# Screening crystals with the zinc-blende structure for a given band gap

The question was which of these 11 crystals with the zinc-blende structure reaches a band gap of 3.152 eV, give or take 0.100 eV. I worked through them one by one with WC in Elk 10.4.9. I should mention that the geometries were relaxed beforehand with PBEsol.

The table below gives the mean atomic mass of each candidate, known before the search.

| candidate | mean atomic mass (u) |
|---|---|
| GaP | 50 |
| AlN | 20 |
| ZnTe | 96 |
| InAs | 95 |
| CuI | 95 |
| SnC | 65 |
| SiGe | 50 |
| CuBr | 72 |
| MgS | 28 |
| InN | 64 |
| HgS | 116 |

The choice was guided by earlier results on crystals with the zinc-blende structure: those with a higher mean atomic mass mostly have a smaller band gap.

1. The first candidate was InN. Its band gap is 0.000 eV.
2. Too low. Next I took AlN, whose mean atomic mass is lower (20 u), and got 3.220 eV.

So this is the crystal I was looking for, and I stopped after two runs.